**Lattice parameter a of GaBAsN (P-6m2) as a function of share of Ga replaced by Al**

The target is a lattice parameter a of 3.283 Å for GaBAsN (P-6m2), with a tolerance of 0.003 Å. The setting varied is share of Ga replaced by Al, and each point is calculated with PBEsol+D3(BJ) in GPAW. No settings other than 0, 33.3, 66.7 and 100 % can be run.

A first calculation at 66.7 % returns 3.265 Å. This is too low, and one run does not show which way to go. A second run at 0 % gives 3.301 Å.

A straight line through the last two results puts the target near 33 %. We run the nearest available setting, 33.3 %, and get 3.283 Å. This is within the tolerance, so the search ends after three runs.